**Target elastic constant C13 among crystals of three elements**

Among 12 crystals of three elements, a crystal with an elastic constant C13 of 19 GPa, within 4 GPa, is sought. Each candidate is calculated in turn with PET-MAD-S 1.6 using UPET 0.3.1. Previously calculated values of mean nearest-neighbour distance are as follows.

```
candidate  structure  mean nearest-neighbour distance (Å)
InCuO2          R-3m                                1.919
Ga2CS           R-3m                                2.277
Cd2PbSe3       P-3m1                                2.885
GaInTe2       P4/mmm                                3.031
Y3Si2F         P-4m2                                2.610
HfTiSi      P6_3/mmc                                2.683
ThNCl         P4/nmm                                2.638
Li2MgCd     P6_3/mmc                                2.740
AlInBi2          R3m                                2.796
BaCd2Sb2       P-3m1                                3.023
TaRuN         P4/nmm                                2.122
GeSn2S3        P-3m1                                2.825
```

As a guide, earlier data on crystals of three elements show that the elastic constant C13 is mostly lower for those whose mean nearest-neighbour distance is larger. First, Cd2PbSe3 is calculated. Its elastic constant C13 is 43 GPa. Since the value exceeds the target, a crystal with a larger mean nearest-neighbour distance is chosen next. This is GaInTe2, at 3.031 Å, which gives 23 GPa. This lies inside the tolerance, which identifies this crystal as the one sought.